Which crystal should we pick? The candidates are 12 crystals of space group Fm-3m. The goal is a band gap of 2.296 eV, within 0.090 eV. We compute the band gap of each candidate separately, with PBEsol in Quantum ESPRESSO.

Earlier calculations give the formation energy of each candidate. They are listed below.

| candidate | formation energy (eV/atom) |
|---|---|
| Ca2NiWO6 | -2.28 |
| Cs2GeCl6 | -1.51 |
| CrW3 | 0.06 |
| K2TaNbO6 | -2.68 |
| Ca6Sb2AsN | -1.07 |
| Cs2SnF6 | -2.77 |
| Cs2CoCuF6 | -2.08 |
| La2TiZnO6 | -2.98 |
| La2TiAlSe6 | -1.21 |
| Cs2InCoF6 | -2.25 |
| Li6Br3N | -1.14 |
| Ca6SiGeN2 | -0.76 |

Here a rule from crystals of space group Fm-3m helps. As the formation energy goes up, the band gap mostly goes down in these crystals. We choose accordingly.

First up: Li6Br3N. We get a band gap of 2.202 eV. To bring the value up, the next candidate has a lower formation energy: La2TiAlSe6 (-1.21 eV/atom). The result is 0.000 eV. La2TiAlSe6 did not behave as the rule of thumb predicts. Its result lies further from the target. So more than the formation energy is at play. On to the next step. With the result below the target, the search moved to Ca2NiWO6, whose formation energy is lower at -2.28 eV/atom, and obtained 0.742 eV. Since the value is too low, a crystal with a lower formation energy is chosen next. This is La2TiZnO6, with -2.98 eV/atom, and it gives 2.342 eV. This crystal meets the target, 2.296 eV, and we stop after four runs.